The strain along [001] under uniaxial stress at which GaInN2 (P-4m2) reaches a set transverse strain

Runs with SevenNet-0 in SevenNet 0.13.0 are used to find the strain along [001] under uniaxial stress at which GaInN2 (P-4m2) reaches a transverse strain of −0.88 %. A deviation of up to 0.09 % is accepted. Calculations are available only at -2.4, -1.2, +1.2 and +2.4 %.

The first run is at +1.2 %. It gives −0.46 %. A result that is too high calls for a change of setting. The change is chosen because a crystal that is stretched in one direction usually shrinks across it. +2.4 % is taken next. It yields −0.91 %. The result matches the target of −0.88 % within the tolerance. No further run is needed. By interpolation, the setting for exactly −0.88 % is about +2.32 %.